**Looking for a crystal with a chosen refractive index among crystals of three elements**

The question here was which of the 15 crystals of three elements reaches a refractive index of 3.4 to within 0.1. I used r2SCAN+D3(BJ) in the unnamed code and calculated the candidates one after the other.

The table below lists the band gap of each candidate, taken from earlier calculations.

```
candidate  structure  band gap (eV)
HfGeO4        P6_3mc          5.199
WSeS           P-3m1          0.972
AlCuTe2        I-42d          1.755
Ba2GeO4       I4/mmm          3.204
HfGeO4      I4_1/amd          5.101
Ag4BrCl3       P-43m          1.588
LaGaO3          R-3c          4.552
PtSnS4          P3m1          1.175
NbBO4       I4_1/amd          3.151
BSbO4       I4_1/amd          2.511
BaCu2O2     I4_1/amd          1.593
ScNbO4          P2/c          4.008
AlAgSe2         P3m1          1.528
LiNbO3           R-3          4.419
NaTaO2      P6_3/mmc          1.884
```

My choice was guided by a trend in earlier results for crystals of three elements: those with a larger band gap mostly have a lower refractive index.

The search started with NbBO4, whose refractive index turned out to be 2.3.

To bring the result up, I went to WSeS, which has a smaller band gap (0.972 eV). Its result was 3.4.

This crystal is the one I was looking for, so the search ended there.